Which of 13 crystals that contain tellurium has a band gap of 2.2 eV, within 0.1 eV? To find out, we calculate the band gap with HSE06@PBE in GPAW for one candidate after another. All crystal structures were first relaxed with r2SCAN, and the calculations were then done on those structures. The following table lists the known mean atomic mass of each candidate.

| candidate | mean atomic mass (u) |
|---|---|
| HgPbTe2 (P3m1) | 165.75 |
| Cd4Te3Se (P-43m) | 113.93 |
| Mg2ZnCdTe4 (Cm) | 92.10 |
| ZnCdTe2 (I-42d) | 108.25 |
| Zn5Te2Se3 (Imm2) | 81.90 |
| Zn6TeSe3S2 (P2) | 68.41 |
| ZnCdTeSe (R3m) | 96.09 |
| MgZnCd3Te4Se (C222) | 101.63 |
| Ba2GeTeSe2S (Pm) | 94.98 |
| MgAlInTe2S2 (C2) | 69.35 |
| GePbTeS (R3m) | 109.87 |
| Zn3HgTe2Se2 (Pmm2) | 101.23 |
| Pb2TeSe (Pm) | 155.24 |

We rely on a trend seen in earlier results for crystals that contain tellurium. Those with a higher mean atomic mass mostly have a smaller band gap.

First we calculate Pb2TeSe, which gives 0.8 eV.

Since the value falls short of the target, MgAlInTe2S2 was taken next because of its lower mean atomic mass of 69.35 u. The result is 2.2 eV.

This crystal meets the target of 2.2 eV, and the search stops after two runs.